Using HSE06 in VASP, the surface energy was computed candidate by candidate to find, among 9 films with (110) faces, one at 0.35 J/m² within 0.06 J/m².

The mean nearest-neighbour distance of each candidate, known from earlier calculations, is listed below.

```
candidate      crystal structure    film  mean nearest-neighbour distance (Å)
SiN2(110)                   Pa-3   6.3 Å                                 1.58
AlInP2(110)                I-42d   4.0 Å                                 2.34
Mg3BN3(110)               P4/mmm   6.5 Å                                 1.74
MgZnSe2(110)               I-42d   6.2 Å                                 2.44
CdZnS2(110)                I-42d   7.9 Å                                 2.34
SnS2(110)                  I-42d   6.1 Å                                 2.42
TaNO(110)                 P2_1/c  10.5 Å                                 1.98
TlCl(110)              rock salt  11.2 Å                                 3.12
Pb3TeSe2(110)               P2/m  11.4 Å                                 2.92
```

The selection relied on a trend observed earlier for films with (110) faces: where the mean nearest-neighbour distance was larger, the surface energy was mostly lower.

We began with MgZnSe2(110), which gave 0.45 J/m². As the result was too high, Pb3TeSe2(110) followed, with a larger mean nearest-neighbour distance of 2.92 Å. It gave 0.32 J/m². This crystal was therefore identified as the one sought, and the search ended after two runs.